**Screening crystals that contain aluminium by estimated Vickers hardness**

Of 12 crystals that contain aluminium, we looked for one with an estimated Vickers hardness of 14.6 GPa to within 0.2 GPa, calculating the estimated Vickers hardness with PBEsol in VASP 6.6.1 for one candidate at a time. Values of formation energy for all candidates were already available from earlier calculations:

```
candidate	structure	formation energy (eV/atom)
Al3AsP2	Imm2	-0.52
Al2GaBAs4	Pmm2	-0.16
GaAl3As4	Pmm2	-0.12
InAlSb2	I-42d	-0.09
AlN	P4_2/mnm	-1.48
Al2GaP3	I-4m2	-0.51
Al2SbAs	P-4m2	-0.24
Al2InAsP2	Imm2	-0.40
Al3Ga3Sb5As	P3m1	-0.13
AlGaInAs3	Cm	-0.31
InAlSb2	P-4m2	-0.09
Al2PN	Pmc2_1	-0.87
```

Earlier results for crystals that contain aluminium showed that those with a higher formation energy mostly had a lower estimated Vickers hardness, and this guided the choice.

1. The estimated Vickers hardness of Al3AsP2, the first candidate, was 6.6 GPa.
2. This was too low, so the next candidate had a lower formation energy: AlN, at −1.48 eV/atom. It gave 14.6 GPa.

This crystal was the one sought, which ended the search.